## Selecting among single layers a crystal with a chosen ionisation energy

This section shows how to search a set of 12 single layers for an ionisation energy of 6.173 eV, within 0.100 eV. The ionisation energy of each candidate is calculated in turn with RPBE in VASP 6.6.1. Before these calculations were made, the structures were relaxed with PBEsol.

The table below lists the band gap of each candidate, as known from earlier calculations.

| candidate | band gap (eV) |
|---|---|
| BiSbS3 | 0.84 |
| In2SbBr | 1.12 |
| VS2 | 0.00 |
| ScSbTe3 | 0.40 |
| ZrSe2 | 0.42 |
| TiRuCl6 | 0.89 |
| BiSbTe3 | 0.89 |
| YClO | 5.23 |
| GaBiS3 | 1.45 |
| AlFeP2S6 | 0.31 |
| BiClO | 2.87 |
| YBiCl2O2 | 3.92 |

To choose among the candidates, we can draw on earlier results for single layers. In these, crystals with a larger band gap mostly have a higher ionisation energy. For the first run we choose TiRuCl6, and obtain 5.803 eV. The result falls short of the target. Following the rule of thumb, we move to a larger band gap and calculate GaBiS3, whose band gap is 1.45 eV. The result is 5.973 eV. Because this is too low, the next run is for BiClO, a crystal with a larger band gap (2.87 eV). It yields 7.230 eV. After three runs, the search can be brought to a close. The results so far, read together with the guiding rule, place the band gap of the wanted crystal between 1.45 eV and 2.87 eV. None of the candidates not yet tried lies in this interval. The nearest value obtained was that of GaBiS3, at 5.973 eV.